**Finding a crystal with a given density among crystals of two elements**

The question is which of 9 crystals of two elements has a density of 16.541 g/cm³ within 0.500 g/cm³. To answer it, we calculate the density with optB88-vdW in SIESTA, taking the candidates one by one. For each candidate the mean atomic mass is already known, as the following table shows.

| candidate | structure | mean atomic mass (u) |
|---|---|---|
| Ta3W5 | Pmmm | 182.76 |
| CdF2 | fluorite | 50.14 |
| CaSi2 | R-3m | 32.08 |
| GaS | P6_3/mmc | 50.89 |
| PtRu | P4/mmm | 148.07 |
| Te5S3 | Pm-3m | 91.77 |
| CdO | zinc blende | 64.20 |
| SiO2 | P4_2/mnm | 20.03 |
| TaCo3 | Cu3Au type | 89.44 |

Among crystals of two elements, a higher mean atomic mass has mostly gone together with a higher density in earlier results. We use this trend to decide which candidate to try next. We start with Ta3W5, whose density comes out as 18.052 g/cm³. Since the result is too high, PtRu comes next. Its mean atomic mass of 148.07 u is lower. The calculation gives 16.617 g/cm³. The result lies close enough to the target of 16.541 g/cm³, and this crystal is therefore the one sought.